Among 8 crystals that contain oxygen, one with a mean nearest-neighbour distance of 2.16 Å, within 0.01 Å, is wanted. The calculations are done with PBEsol in SIESTA 5.4.2, candidate by candidate.

Here are the candidates with their mean atomic mass, which is known in advance.

```
candidate	structure	mean atomic mass (u)
BaCaHf2O6	P4/mmm	63.0
Sr2ZrSnO6	P4/m	48.1
PbSbAsO6	P312	55.5
CaWO4	I4_1/a	48.0
Li2SnO3	Cmc2_1	30.1
RbBrO3	R3m	42.7
LaBiO4	C2/c	68.6
Y2CuO4	I4/mmm	43.6
```

Earlier results for crystals that contain oxygen show that those with a higher mean atomic mass mostly have a larger mean nearest-neighbour distance. We use this to guide the choice of the next candidate.

The search starts with PbSbAsO6, which gives 1.98 Å.

Too low. The next choice is LaBiO4, with a higher mean atomic mass of 68.6 u, and it yields 2.17 Å.

The search ends here, as this crystal matches what we were looking for.